### Ba2HfSe2S2 (I4/mmm) and the biaxial strain in the (001) plane needed for a target minimum direct gap

To find where the minimum direct gap of Ba2HfSe2S2 (I4/mmm) comes to 1.006 eV, within 0.008 eV, we vary the biaxial strain in the (001) plane and calculate each setting with r2SCAN in the unnamed code. Only the settings -1.2, 0, +1.2 and +2.4 % are available for calculation.

At 0 %, the calculation returns 1.025 eV. Too high. To find the direction, we add a run at +1.2 % and obtain 1.066 eV. The result moved away from the target, so we go the other way, to -1.2 %, which returns 0.984 eV. No setting meets the target. The neighbours -1.2 % and 0 % bracket 1.006 eV, but both miss it by more than the tolerance allows. Of the two, 0 % comes closest with 1.025 eV, and a straight line between them crosses the target near -0.6 %.